Finding the biaxial strain in the (001) plane at which CsI (rock salt) reaches a target minimum direct gap

For CsI (rock salt), which biaxial strain in the (001) plane brings the minimum direct gap to 3.999 eV? We accept a result within 0.020 eV. Calculations are done with PBE, using FLEUR MaX-R8.1. The atomic positions and cells were first relaxed with PBEsol. Only -3, -1.5, 0, +1.5 and +3 % can be used as settings.

The search begins at −1.5 %, where the value is 4.090 eV. Too high. With one point the direction is unclear. A second run at −3 % gives 4.132 eV. Draw a straight line through the last two points. It hits the target near +1.8 %. The next run is at +1.5 % and gives 3.965 eV. The linear estimate from the last two runs is about +0.6 %. We take 0 %, the closest available setting. The result is 4.043 eV. The neighbours 0 % and +1.5 % enclose the target of 3.999 eV. Still, neither result is within the tolerance. The best available setting is +1.5 %, with 3.965 eV. A linear estimate places the target at roughly +0.8 %.